### Looking through crystals of space group R3m for a given effective electron mass

We're looking among 10 crystals of space group R3m for one with an effective electron mass of 0.365 mₑ, give or take 0.020 mₑ. Each candidate is calculated with r2SCAN in VASP, one after the other. Just so it's clear, the relaxation of the structures was done earlier, with LDA.

We can start from what earlier calculations tell us, namely the band gap of each candidate:

```
candidate    band gap (eV)
YAlAsP                1.57
ZrSnPb2O6             3.50
Ga5AsP4               1.58
Si4GeC5               1.52
Pb3AsPO8              3.66
MgPbSe2               1.34
Zn2Cd2Te3Se           0.76
HfSi4GeN8             2.13
Zn2Cd2TeSe3           0.38
MgZnSe2               2.41
```

Earlier results for crystals of space group R3m show that those with a larger band gap mostly have a larger effective electron mass. That gives us a way to choose the next candidate.

Let's begin with Zn2Cd2TeSe3. Its effective electron mass is 0.101 mₑ. The value is below the target, so we move to HfSi4GeN8, with its larger band gap of 2.13 eV. It gives 0.360 mₑ. Since the result is within the tolerance of the target value, this is the crystal we wanted.